**Searching crystals that contain hafnium for a target band gap**

Which of these 9 crystals that contain hafnium has a band gap of 5.2 eV, give or take 0.2 eV? We go through them one by one, computing the band gap with evGW@r2SCAN in VASP. Before any of this, the structures had been relaxed with a different method, r2SCAN.

Here is the mean atomic mass for each candidate, known before we start:

| candidate | structure | mean atomic mass (u) |
|---|---|---|
| Hf3SnS8 | P2 | 75.9 |
| HfZnO3 | R-3 | 58.4 |
| HfSnPb2O6 | P4/mmm | 80.8 |
| Ba2HfTiO6 | P4mm | 59.7 |
| HfSnS4 | P-4m2 | 70.9 |
| Hf3SnO8 | P2 | 65.2 |
| HfO2 | P2_1/c | 70.2 |
| Hf3GeO8 | Pmmm | 61.3 |
| Ba2HfTiO6 | Fm-3m | 59.7 |

Earlier results for crystals that contain hafnium show that a higher mean atomic mass mostly goes with a smaller band gap, and we use that to pick the next candidate. First up is HfSnPb2O6, which gives 2.8 eV. The value is too low. The next choice is therefore HfSnS4, which has a lower mean atomic mass of 70.9 u, and its result is 2.4 eV. That went the wrong way: HfSnS4 takes us further from the target, which shows the mean atomic mass alone doesn't decide it. We keep going. Since that is too low, Ba2HfTiO6 (P4mm), with a lower mean atomic mass of 59.7 u, is next. Result: 5.1 eV. With that result, close to 5.2 eV, this crystal is the one the search was looking for.